Tuning the mean nearest-neighbour distance of Sc4InN5 (C2/m) by strain along [001] under uniaxial stress

The question is which strain along [001] under uniaxial stress gives Sc4InN5 (C2/m) a mean nearest-neighbour distance of 2.2144 Å, within 0.0007 Å. Runs at several settings with PET-OMat-S+D3(BJ) in UPET 0.3.1 answer it. For reference, the available settings are -1.6, -0.8, 0, +0.8 and +1.6 %, and no others.

At 0 %, the first calculation yields 2.2182 Å. A value that is too high calls for a change of setting, and stretching a crystal usually moves its atoms apart. The next choice is -0.8 %, with a result of 2.2148 Å. This falls within the tolerance, so the search is complete.